## Finding the pressure that gives TaVO5 (Pm) the wanted volume per atom

Calculations with VASP at the PBE level are employed to determine the pressure at which the volume per atom of TaVO5 (Pm) equals 10.765 Å³ within 0.100 Å³. Calculations are available only at 0, 5, 10, 15 and 20 GPa, so the answer has to be drawn from these settings.

The opening run is made at 0 GPa and returns 12.917 Å³. The result so far was too high, and since pressure lowers the volume per atom, the next run used 10 GPa, which gave 11.543 Å³.

The last two results, joined by a straight line, point to a setting of about 15.7 GPa. The nearest one, 15 GPa, gives 11.102 Å³. A linear estimate based on the two latest runs gives roughly 18.8 GPa, and the calculation at the closest available setting, 20 GPa, returns 10.769 Å³. This lies within the tolerance, and the search ended there.

Each of the calculations discussed above is listed in the table that follows, in the order in which it was run.

| pressure (GPa) | volume per atom (Å³) |
|---|---|
| 0 | 12.917 |
| 10 | 11.543 |
| 15 | 11.102 |
| 20 | 10.769 |